**Finding a crystal with a chosen mean nearest-neighbour distance among crystals that contain fluorine**

Our search covers 12 crystals that contain fluorine. The target is a mean nearest-neighbour distance of 2.3053 Å with a tolerance of 0.0300 Å. Each step is one calculation with SevenNet-l3i5 in SevenNet 0.13.0.

We start from what is known. The following table lists the mean atomic mass of each candidate.

| candidate | mean atomic mass (u) |
|---|---|
| MgZn3F8 (Immm) | 31.04 |
| ZnPbPF (P4/nmm) | 80.64 |
| NaSrCO3F (P-6m2) | 27.09 |
| NiF3 (R-3c) | 28.92 |
| CsCaF3 (cubic perovskite) | 46.00 |
| KNaF2 (R-3m) | 25.02 |
| Ba2LiAgF6 (Fm-3m) | 50.35 |
| RbZnF3 (cubic perovskite) | 41.57 |
| Cs2AuPtF6 (Fm-3m) | 77.19 |
| KMg2BO3F2 (R32) | 20.50 |
| BaAlGaO3F2 (P-62c) | 40.00 |
| CsRbGeF6 (F-43m) | 45.00 |

Earlier results for crystals that contain fluorine show that those with a higher mean atomic mass mostly have a larger mean nearest-neighbour distance. We use this to guide the choice.

We begin with CsCaF3. Its mean nearest-neighbour distance comes out as 2.4802 Å. That is too high, so next we pick a crystal with a lower mean atomic mass: NiF3, at 28.92 u. It gives 1.9227 Å. Drawing a straight line through the last two results, we expect the target near a mean atomic mass of 40.64 u. The closest remaining candidate is BaAlGaO3F2 at 40.00 u, and it gives 1.9593 Å. The result falls short of the target. So we look for a higher mean atomic mass and take CsRbGeF6, with 45.00 u. Its result is 2.1412 Å. No crystal turned up this time. Taken together, the results and the search rule point to a mean atomic mass between 45.00 u and 46.00 u. Yet every candidate still untried lies outside that interval. So the search closes here, and the best result remains that of CsRbGeF6, with 2.1412 Å.